## A search over the biaxial strain in the (110) plane for a target volume per atom of Te (Pm-3m)

I ask at which biaxial strain in the (110) plane the volume per atom of Te (Pm-3m) reaches 32.458 Å³, within 0.040 Å³, and answer this with MACE-MPA-0 calculations in MACE 0.3.16. For this question I was limited to -1.5, -0.75, 0, +0.75 and +1.5 %.

My first run, at 0 %, gives 32.618 Å³.

At this point my result was too high. It is known that stretching a crystal usually gives it more volume, so the next setting I chose was -1.5 %, and it yielded 32.269 Å³.

The last two runs, joined by a straight line, put the target at roughly -0.69 %. At -0.75 %, the nearest available setting, I find 32.444 Å³.

The result agrees with 32.458 Å³ within the tolerance, which concluded the search. In total I made three runs.